# Search for the biaxial strain in its plane at which PtTe2 (single layer) reaches a given minimum direct gap

Task: find the biaxial strain in its plane at which the minimum direct gap of PtTe2 (single layer) reaches 0.87 eV, within 0.02 eV. Each run calculates the minimum direct gap with PBEsol in VASP 6.6.1. Runs are possible only at 0, +1, +2 and +4 %.

The first run, at +4 %, gives 0.66 eV. The value from the first run, made at an end of the range, is too low. The settings left all lie on one side. The next run uses +1 % and yields 0.98 eV. A straight line through the last two runs reaches the target at about +2.0 %. The nearest available setting, +2 %, gives 0.87 eV. The result lies within the tolerance of the target, and the search stops after three runs.